The search covers 10 crystals that contain scandium and looks for a maximum zone-centre phonon frequency without LO shift of 611 cm⁻¹, allowing 10 cm⁻¹. Candidates are calculated singly with PET-OMAD-S, using UPET 0.3.1. As a starting point, the workflow draws on earlier calculations of the mean nearest-neighbour distance, listed here for every candidate.

| candidate | structure | mean nearest-neighbour distance (Å) |
|---|---|---|
| LaSc2S4I | P4/mmm | 2.588 |
| Sc2InN3 | Immm | 2.221 |
| LuScN2 | C2/m | 2.261 |
| Sc3V3N8 | P-6 | 1.820 |
| YSc4N5 | I4/mmm | 2.209 |
| YSc3In3N7 | R3m | 2.285 |
| ScPS2 | C2/c | 2.270 |
| NaLiSc2Se4 | P4/mmm | 2.666 |
| YSc6InN8 | Cmmm | 2.237 |
| ScSnSbS4 | I-4m2 | 2.620 |

In earlier results for crystals that contain scandium, crystals whose mean nearest-neighbour distance is larger mostly have a maximum zone-centre phonon frequency without LO shift that is lower, which serves as a guide for the selection.

For ScPS2, the first crystal calculated, the maximum zone-centre phonon frequency without LO shift is 382 cm⁻¹. This is too low, so the next candidate should have a smaller mean nearest-neighbour distance. The choice is Sc3V3N8, whose mean nearest-neighbour distance is 1.820 Å, and it gives 951 cm⁻¹. This is too high, so the next candidate should have a larger mean nearest-neighbour distance. The choice is YSc6InN8, whose mean nearest-neighbour distance is 2.237 Å, and it gives 657 cm⁻¹. With the last result too high, LuScN2 is chosen next for its larger mean nearest-neighbour distance of 2.261 Å. Its calculation gives 607 cm⁻¹. Since the result lies within the tolerance around the target of 611 cm⁻¹, this crystal is the one sought, and the search is complete.